Ta (bcc): adjusting share of Ta replaced by Au to reach a chosen density

Goal: find the share of Ta replaced by Au at which the density of Ta (bcc) reaches 19.075 g/cm³, within 0.060 g/cm³. We run PBEsol calculations in VASP. We can run the calculations only at 0, 25, 50, 75 and 100 %.

We start at 25 % and get 17.698 g/cm³.

Below target, direction unknown. Second run at 0 %: 17.027 g/cm³.

The linear estimate from the last two runs points to 76 %. We run at 75 %, the closest setting we have, and get 18.921 g/cm³.

Still short of the target after a step in the right direction. A run further on, at 100 %, gives 19.201 g/cm³.

The search ends here without a setting that fits. Results for 75 % and 100 % lie on either side of 19.075 g/cm³, and neither is close enough. Of the two, 100 % is closest, giving 19.201 g/cm³. Interpolating linearly between them gives about 89 %.

Here are the runs from this entry, in the order they ran.

```
share replaced (%)  density (g/cm³)
25                           17.698
0                            17.027
75                           18.921
100                          19.201
```